# Which strain along [100] under uniaxial stress brings the volume per atom of Zr2TaNb2N5 (Imm2) to its target value

Our aim was to locate the strain along [100] under uniaxial stress at which Zr2TaNb2N5 (Imm2) has a volume per atom of 11.32 Å³, allowing a deviation of 0.01 Å³, and we did this through a series of r2SCAN calculations in VASP. Our runs are restricted to 0, +1, +2 and +3 %, which means any answer must come from among these points.

The search opened with a run at 0 %, which gave 11.24 Å³.

The value obtained so far was too low, and since stretching a crystal usually gives it more volume, the search moved to +2 %, which gave 11.32 Å³. This lies within the tolerance, so the search ended here after two runs.